Calculations with r2SCAN in the unnamed plane-wave code were used to establish the biaxial strain in the (0001) plane at which NaMoSO (R3m) attained a volume per atom of 13.829 Å³, with a tolerance of 0.030 Å³. The grid of settings comprised -1, 0, +1 and +2 % only.

A first calculation was made at 0 % and gave 13.635 Å³.

The result was too low. It is known that stretching a crystal usually gives it more volume. The search therefore moved to +1 %, and this run gave 13.809 Å³.

The result met the target of 13.829 Å³ within the tolerance, so no further runs were made.